# Finding the biaxial strain in the (0001) plane at which Zr2Al4C5 (R-3m) reaches a given strain normal to the plane

The task is to find the biaxial strain in the (0001) plane at which Zr2Al4C5 (R-3m) has a strain normal to the plane of -0.53 %, within 0.07 %, using PBEsol in VASP 6.6.1. Calculations are available only at the following settings: -1.5, -0.75, +0.75 and +1.5 %.

The run at -1.5 % comes first and gives 0.68 %. It is known that a crystal that is stretched in a plane usually gets thinner across it. As the value is too high, the search moves to +0.75 % and obtains -0.33 %.

By a linear estimate, the target lies at about +1.20 %. The next run uses the nearest available setting, +1.5 %, and gives -0.66 %. The target of -0.53 % falls between the results for +0.75 % and +1.5 %, which are neighbours among the available settings. Neither result is within the tolerance, so the search ends without a match. The nearest value, -0.66 %, comes from +1.5 %, and linear interpolation places the target at about +1.20 %.